### Matching a required minimum direct gap within crystals that contain thorium

Which of 12 crystals that contain thorium has a minimum direct gap of 1.98 eV, to within 0.10 eV? Each candidate is calculated in turn with r2SCAN in the unnamed code. The candidates and their formation energy, taken from earlier calculations, are shown below.

```
candidate,formation energy (eV/atom)
ThO2 (rutile),-3.9699
ThAgPO (P4/nmm),-2.0713
ThKCuS3 (Cmcm),-1.7149
Th2SN2 (I4/mmm),-2.1614
Th2TeN2 (I4/mmm),-2.0882
Th2BrN2Cl (P2_1/m),-2.3673
ThTi2O6 (C2/c),-3.6192
ThGeO4 (I4_1/amd),-3.0184
Th2CeO6 (Immm),-4.0321
Th2SeN2 (I4/mmm),-2.1709
ThSiO4 (I4_1/amd),-3.6298
ThHfSi2O8 (I-4m2),-3.4730
```

Candidates are picked using a trend seen in earlier results for crystals that contain thorium, where a higher formation energy mostly goes with a smaller minimum direct gap.

The search starts with ThAgPO, which gives 0.48 eV.

This is too low, so a crystal with a lower formation energy is tried next: ThGeO4, whose formation energy is -3.0184 eV/atom. It gives 4.87 eV.

A straight line through the last two results puts the target at a formation energy of about -2.3949 eV/atom. Of the candidates left, Th2BrN2Cl comes nearest (-2.3673 eV/atom), and it gives 3.15 eV.

Drawing a straight line through the two latest results gives a formation energy of about -1.9244 eV/atom. Th2TeN2, with -2.0882 eV/atom, is the nearest of those remaining and gives 2.04 eV.

With this result the crystal sought has been found, and the search ends.